This entry searches 13 crystals of space group P3m1 for one with a Debye temperature of 227 K, within 9 K. Each candidate is calculated in turn with PBEsol in GPAW. From earlier calculations, the candidates have the following values of mean nearest-neighbour distance.

```
candidate   mean nearest-neighbour distance (Å)
HfMo2SiC4                                 2.000
Al2InAs3                                  2.482
SiGe3Sn2                                  2.519
Cd2HgTe3                                  2.805
Ga5InAs6                                  2.480
CsTiTlCl6                                 2.552
Zn3CdSe4                                  2.462
CdHg2Te2S                                 2.670
InAlSb2                                   2.702
ZnHg2Te2S                                 2.571
Zn2HgTeSe2                                2.494
AlNiRh                                    2.471
Ga5BAs6                                   2.362
```

As a guide, earlier results show that crystals of space group P3m1 with a larger mean nearest-neighbour distance mostly have a lower Debye temperature.

The first candidate is AlNiRh, and its Debye temperature comes out as 469 K. That is above the target. Next comes Cd2HgTe3, with a larger mean nearest-neighbour distance of 2.805 Å, and it gives 151 K. A straight line through the last two results puts the target at a mean nearest-neighbour distance of about 2.725 Å. Of the candidates left, InAlSb2 comes nearest, at 2.702 Å, and gives 233 K. This crystal is within the tolerance, and the search is complete.